The transverse speed of sound is to be 2.4 km/s, within 0.1 km/s, for one of 11 crystals of space group P3m1. Candidates are calculated singly with PET-OMat-S, using UPET 0.3.1.

The following table lists the volume per atom for each candidate, taken from earlier calculations.

```
candidate	volume per atom (Å³)
Ta3NbC2	14.04
GaIn5As3P3	27.08
Al5GaAs3N3	16.31
Ga2InP3	22.70
AuSnBi	27.51
Ge2SnTe2Se	28.52
In6Sb3As2P	32.48
Mn2TeSe	28.96
Ag2AuSb	20.34
HfCrWC3	10.51
MnFe2Co7	10.73
```

For crystals of space group P3m1, earlier results show the transverse speed of sound is mostly lower where the volume per atom is larger. That points the way. Candidate 1 is Ge2SnTe2Se, with a transverse speed of sound of 1.7 km/s. Too low, so Ga2InP3 is tried next, with its smaller volume per atom of 22.70 Å³. Result: 3.1 km/s. From the last two results, a straight line places the target at about 25.61 Å³ in volume per atom. We take GaIn5As3P3 (27.08 Å³) and obtain 2.4 km/s. We have found the crystal matching 2.4 km/s, after three runs.